# AlCuO2 (P6_3/mmc): finding the right biaxial strain in the (10-10) plane for a target volume per atom

So for AlCuO2 (P6_3/mmc), we're looking for the biaxial strain in the (10-10) plane where the volume per atom comes out at 10.147 Å³, within 0.020 Å³. The runs are PBEsol, done in the unnamed code. Runs are possible at -0.8, 0, +0.8 and +1.6 %. That's the full list.

Let's begin at +0.8 %. We get 10.019 Å³.

The last value was too low. We know stretching a crystal usually gives it more volume. That tells us the side to search. +1.6 % is next, and it gives 10.135 Å³.

Target met. At +1.6 % the result is 10.135 Å³, after two runs in total.